We have 9 crystals that contain nickel and want one with a mean nearest-neighbour distance of 2.6028 Å, within 0.0100 Å. The mean nearest-neighbour distance is calculated for one candidate at a time, with SevenNet-l3i5 using SevenNet 0.13.0. For each candidate we already know the mean atomic mass, as the following table shows.

```
candidate          mean atomic mass (u)
NiCu (CsCl type)                   61.1
MnFeNiPt (Pmmm)                    91.1
Zr2InNi2 (P4/mbm)                  82.9
CoNiSbAs (P3m1)                    78.6
Nb4Ni3P8 (P-4m2)                   53.0
Co2NiSe4 (C2/m)                    70.3
Ni6As2P (P-6)                      59.2
Co2Ni2GeSn (P3m1)                  71.1
CoNiF4 (Cmmm)                      32.3
```

The choice is guided by earlier results for crystals that contain nickel. In these, a higher mean atomic mass mostly comes with a larger mean nearest-neighbour distance.

For the first candidate, Ni6As2P, the mean nearest-neighbour distance is 2.2953 Å. Below the target: a higher mean atomic mass is needed, and MnFeNiPt, at 91.1 u, gives 2.5994 Å. With this result the search ends: this crystal is the one that was looked for.